### Biaxial strain in the (0001) plane as a control on the volume per atom of Ga3GeBiTe7 (P3m1)

The aim here is to find the biaxial strain in the (0001) plane at which Ga3GeBiTe7 (P3m1) attains a volume per atom of 28.869 Å³, to within 0.030 Å³. The volume per atom is computed with r2SCAN+rVV10 in the unnamed plane-wave code. No settings other than -0.75, 0, +0.75 and +1.5 % were considered in the runs.

Starting at -0.75 %, the result is 28.415 Å³. The current value is too low, and the physics offers a clear guide here: stretching a crystal usually gives it more volume. Following this, the search turns to 0 %, where the value is 28.657 Å³.

From a linear estimate based on the last two runs, the target should lie near +0.66 %. A run at the nearest available setting, +0.75 %, gives 28.870 Å³. The value falls within the tolerance, and the search stops here, having used three runs.